Question: at which biaxial strain in the (0001) plane does the mean nearest-neighbour distance of MgFeO2 (R-3m) reach 2.086 Å, within 0.001 Å? Calculations with PBEsol in VASP answer it. Runs are possible only at -1.6, -0.8, 0, +0.8 and +1.6 %.

At 0 %, the first run gives 2.094 Å. Stretching a crystal usually moves its atoms apart. With the current value too high, the next setting is -1.6 %, which yields 2.079 Å.

A straight line through the last two runs reaches the target at about -0.85 %. The nearest available setting, -0.8 %, gives 2.086 Å. The result is within tolerance, which ends the search after three runs.